To find a crystal among 12 crystals that contain lead whose minimum direct gap equals 1.7 eV within 0.1 eV, we calculated the minimum direct gap candidate by candidate using r2SCAN in VASP.

For each candidate, the formation energy obtained in earlier calculations is given in the table below.

| candidate | formation energy (eV/atom) |
|---|---|
| SrPbPBr (Pmm2) | −0.9657 |
| SnPb2Te2Se (Cm) | −0.4648 |
| CdPb2Te3 (P-3m1) | −0.4672 |
| SnPb3S4 (C2/m) | −0.6030 |
| SnPb2Te2Se (P-3m1) | −0.4778 |
| SrTi2PbO6 (P-6m2) | −2.7556 |
| TiAl2PbO6 (P4/mmm) | −2.4735 |
| HfTi2Pb3O9 (Cmmm) | −2.6488 |
| HgPb2B2O6 (R-3m) | −1.6643 |
| LiScPb2O6 (P-31m) | −1.8012 |
| Hg2Pb3Se5 (C2/m) | −0.4275 |
| ZrHfPb2O6 (P4/mmm) | −2.7860 |

Since earlier results for crystals that contain lead show that a smaller minimum direct gap is mostly found where the formation energy is higher, the search was directed accordingly.

For the first candidate, Hg2Pb3Se5, we obtain a minimum direct gap of 0.5 eV. As the value lies below the target, the search continued with HgPb2B2O6, which has a lower formation energy of −1.6643 eV/atom and gives 2.2 eV. The value exceeds the target, and we therefore selected SrPbPBr, whose formation energy of −0.9657 eV/atom is higher. Its calculation gives 1.4 eV. With the aim of reaching 1.7 eV, the search was guided by a rule that, together with the values computed so far, narrows the formation energy of the wanted crystal to between −1.6643 eV/atom and −0.9657 eV/atom. Since no candidate left untried has a formation energy in this window, the search stops at this point. In three runs, the nearest value was 1.4 eV, found for SrPbPBr.